Screening crystals of space group C2/m by formation energy

I wanted to find, among 13 crystals of space group C2/m, one with a formation energy of -2.1661 eV/atom give or take 0.0900 eV/atom. Each candidate was calculated in turn with PBE in VASP.

Earlier calculations give the mean nearest-neighbour distance of each candidate, listed in the table below.

| candidate | mean nearest-neighbour distance (Å) |
|---|---|
| Y2Sc3N5 | 2.29 |
| Sc2AlInN4 | 2.18 |
| ZrTa5C6 | 2.24 |
| Ta2Nb4N3 | 2.16 |
| Li2AgF3 | 2.07 |
| Mg5Al2 | 2.88 |
| TaNb5C2N4 | 2.19 |
| Co4NiSi10 | 2.31 |
| Na2MnO3 | 2.06 |
| MnFe2CoNi8 | 2.49 |
| NbV2IrO8 | 1.96 |
| YTaPb2S6 | 2.57 |
| Sc4GeO8 | 1.99 |

Among crystals of space group C2/m, a larger mean nearest-neighbour distance has mostly gone with a higher formation energy in earlier results. I relied on that when picking candidates. The first candidate is ZrTa5C6, and its formation energy comes out as -0.7056 eV/atom. This is too high, so a crystal with a smaller mean nearest-neighbour distance is next: Sc4GeO8, with 1.99 Å. It gives -3.0229 eV/atom. Linearly, the last two results point to a mean nearest-neighbour distance of about 2.08 Å. The nearest remaining crystal is Li2AgF3 with 2.07 Å. It comes out at -2.2160 eV/atom. This is the one, and the search ends here.